Goal: find which of 11 crystals of four elements has a mean nearest-neighbour distance of 1.9142 Å, within 0.0200 Å. Candidates are calculated one at a time with r2SCAN in VASP 6.6.1.

The mean atomic mass is available for all candidates:

| candidate | mean atomic mass (u) |
|---|---|
| AlGa5As2N4 (Cm) | 48.46 |
| Al4Ga3InN8 (Cm) | 34.00 |
| TaSnPb2O6 (P4/mmm) | 81.01 |
| Sr2FePbO6 (I4/m) | 53.43 |
| AlIn2Sb2N (I-4m2) | 85.69 |
| Zr3Hf5C2N6 (Pm) | 79.64 |
| LiPTeO6 (Imma) | 29.06 |
| CsRbPtCl6 (F-43m) | 69.57 |
| MgAg2GeSe4 (Ama2) | 78.57 |
| Fe12CoNiPt2 (I4/mmm) | 73.62 |
| ScAlMgO4 (R3m) | 22.89 |

Among crystals of four elements, a higher mean atomic mass has mostly gone with a larger mean nearest-neighbour distance in earlier results, and the choice follows this. The first candidate is AlIn2Sb2N, with a mean nearest-neighbour distance of 2.4678 Å. The result is above the target, so the next candidate has a lower mean atomic mass. Al4Ga3InN8, at 34.00 u, gives 1.9121 Å. This crystal fits the target within tolerance, so the search stops here.